Which of 12 crystals that contain gallium reaches a maximum zone-centre phonon frequency without LO shift of 286.35 cm⁻¹, within 20.00 cm⁻¹? We answer by computing candidates in turn with PET-MAD-S 1.6+D3(BJ) in UPET.

The mean atomic mass is already known for every candidate, as listed below.

| candidate | structure | mean atomic mass (u) |
|---|---|---|
| Ga3AlN4 | P-43m | 36.52 |
| GaInAu2S4 | I-42m | 88.34 |
| Ga4SbAs2P | Cm | 72.68 |
| AlGa4As5 | R3m | 68.05 |
| ScAl2Ga3P6 | P3m1 | 41.16 |
| Al2Ga5As5P2 | R3m | 59.94 |
| Al2Ga2InSb5 | Cm | 91.70 |
| GaInSe2 | P-3m1 | 85.62 |
| TaGaAs2Br2 | Pm | 93.39 |
| AlGa4Sb5 | I-4 | 91.47 |
| GaAlP2 | P3m1 | 39.66 |
| GaBAsN | P-6m2 | 42.37 |

Previous results on crystals that contain gallium indicate that the maximum zone-centre phonon frequency without LO shift is mostly lower where the mean atomic mass is higher. The search relies on this trend.

We start with Al2Ga2InSb5, which gives 321.95 cm⁻¹.

The value lies above the target, so we move to a higher mean atomic mass. TaGaAs2Br2 has 93.39 u and gives 274.19 cm⁻¹.

TaGaAs2Br2 gives 274.19 cm⁻¹. This satisfies the target of 286.35 cm⁻¹.